**Tuning the uniaxial stress of PbSe (rock salt) by strain along [110] under uniaxial stress**

This section reports on a search for the strain along [110] under uniaxial stress at which PbSe (rock salt) attains a uniaxial stress of 0.96 GPa, with a tolerance of 0.09 GPa. All runs use PBEsol in VASP. Only the settings -1.6, -0.8, +0.8 and +1.6 % are open to calculation in the present work.

The initial run was made at +0.8 % and produced 0.46 GPa.

It is established that more stretching needs more tensile stress. Given that the value so far is too low, the next setting to examine is +1.6 %, and its result is 0.90 GPa.

This value agrees with the target of 0.96 GPa within the tolerance, and the search ends here.